We want the biaxial strain in its plane at which TaMoS4 (single layer) has a work function of 6.059 eV. A tolerance of 0.009 eV is allowed. The runs use PBEsol in GPAW. Only 0, +1.5, +3 and +4.5 % can be used as settings.

The first run is at 0 %. It gives 5.990 eV. As the first run was made at an end of the range and fell short, there is just one direction left to explore. Trying +1.5 % gives 6.040 eV. The last step went the right way, but not far enough. So we go further, to +3 %. This gives 6.085 eV. Result: no setting works. +1.5 % and +3 % sit next to each other and bracket 6.059 eV. Neither is close enough. The nearest is +1.5 % at 6.040 eV. Interpolating linearly between them gives about +2.1 %.